A minimum direct gap of 1.408 eV, within 0.050 eV, is the target. The 13 candidates are crystals that contain copper, and each is calculated individually with r2SCAN+SOC in the unnamed plane-wave code.

The candidates are listed below together with their formation energy. Each value is taken from earlier calculations.

| candidate | formation energy (eV/atom) |
|---|---|
| GaCu2BSe4 (I-4) | -0.37 |
| HfZnCu2Se4 (I-4) | -0.75 |
| HfZnCu2Se4 (I-42m) | -0.74 |
| CaCu2SiSeS3 (Cm) | -0.97 |
| YCuTe2 (I-42d) | -0.84 |
| ZnCu2SiSe2S2 (C2) | -0.58 |
| TlCu2BSe4 (I-4) | -0.21 |
| ScCuTe2 (I-42d) | -0.75 |
| InCu2BSe4 (I-4) | -0.34 |
| In2CuAgS4 (I-4) | -0.62 |
| BeCu2SiSeS3 (Cm) | -0.65 |
| GaCuS2 (I-42d) | -0.73 |
| ZnCu2SiSeS3 (Cm) | -0.64 |

Earlier results for crystals that contain copper show that those with a higher formation energy mostly have a smaller minimum direct gap. This guides the choice of candidates.

The first calculation is for InCu2BSe4. It yields a minimum direct gap of 0.907 eV. A result that is too low calls for a lower formation energy. The candidate ZnCu2SiSe2S2 has -0.58 eV/atom. It yields 1.224 eV. A straight line through the last two points indicates a formation energy of about -0.72 eV/atom, and GaCuS2, whose formation energy of -0.73 eV/atom is the nearest among the rest, returns 1.244 eV. Being below the target, this calls for a candidate with a lower formation energy. YCuTe2, at -0.84 eV/atom, gives 1.419 eV. The result meets the target of 1.408 eV within the tolerance. This crystal is the one sought, and the search ends after four runs.